# RbAuSe (Cmcm): adjusting the biaxial strain in the (001) plane to set the strain normal to the plane

The task is to find the biaxial strain in the (001) plane that gives RbAuSe (Cmcm) a strain normal to the plane of -1.668 % within 0.200 %. Each run is a PBEsol calculation in Quantum ESPRESSO 7.5. We can run the calculations at -2, -1, +1 and +2 % and at no other setting.

The first run is at +1 % and gives -0.887 %. So far the value is too high. The next setting follows from the fact that a crystal that is stretched in a plane usually gets thinner across it, which points to +2 %. Its result is -1.635 %. With -1.635 % at +2 %, the target of -1.668 % is met. The search took two runs.